The task is to find the pressure that brings the change in volume per atom of TiN (rock salt) to -1.04 %, within 0.10 %, with PBEsol calculations in VASP. Calculations are available only at 3, 6, 9 and 12 GPa.

Starting at 12 GPa, the result is -3.64 %.

The first run, at the extreme end of the available settings, gives a value below the target, so only the settings on one side remain. The next is 6 GPa, which gives -1.90 %.

A linear estimate from the last two runs puts the target near 3.0 GPa. The closest setting available is 3 GPa, which gives -0.98 %.

The result meets the target of -1.04 % within the tolerance, so the search stops here.